## Search over biaxial strain in the (001) plane for a wanted volume per atom of MgTi2O5 (Cmcm)

Runs with rigid-ion Morse in LAMMPS were made to find the biaxial strain in the (001) plane at which MgTi2O5 (Cmcm) had a volume per atom of 11.666 Å³, within 0.030 Å³. The set of settings at which runs could be made was restricted to -2, -1, 0, +1 and +2 %.

The first run, at +2 %, gave 11.953 Å³. The run left the value too high. As stretching a crystal usually gives it more volume, the setting was moved to +1 %, and the result was 11.798 Å³.

A straight line through the last two runs reached the target at about +0.1 %. The nearest setting available was 0 %, which gave 11.652 Å³. With the result within the tolerance around the target of 11.666 Å³, the search was complete after three runs.